Crystals that contain tin with a prescribed formation energy

This entry seeks, among 10 crystals that contain tin, one with a formation energy of −0.428 eV/atom, within 0.090 eV/atom. The formation energy is calculated for one candidate at a time with AM05 in SIESTA. Below, the volume per atom of each candidate is given as found in earlier calculations.

<table>
<tr><th>candidate</th><th>volume per atom (Å³)</th></tr>
<tr><td>InSn (NiAs type)</td><td>28.7</td></tr>
<tr><td>HfSiGe3SnN8 (Pm)</td><td>13.4</td></tr>
<tr><td>Ge5SnPb4 (I-4)</td><td>31.9</td></tr>
<tr><td>Cu5Sn (R32)</td><td>12.9</td></tr>
<tr><td>CaSnBi2 (P4/mmm)</td><td>29.3</td></tr>
<tr><td>GeSn2Te3 (P-3m1)</td><td>30.0</td></tr>
<tr><td>Mg2Zn2SiSnO8 (Imm2)</td><td>10.7</td></tr>
<tr><td>SnSiO4 (C222_1)</td><td>15.4</td></tr>
<tr><td>TiSnO3 (P4mm)</td><td>13.1</td></tr>
<tr><td>CaGe2Sn (P4/mmm)</td><td>22.0</td></tr>
</table>

The choice is guided by earlier results for crystals that contain tin: those with a larger volume per atom mostly have a higher formation energy. The first candidate is InSn, with a formation energy of 0.104 eV/atom. Since the result exceeds the target, CaGe2Sn follows, its volume per atom being smaller at 22.0 Å³. The result is −0.330 eV/atom. With the result too high, HfSiGe3SnN8 is chosen for its smaller volume per atom of 13.4 Å³. It returns −0.423 eV/atom. This crystal matches the target of −0.428 eV/atom and is the one that was looked for. The search ends after three runs.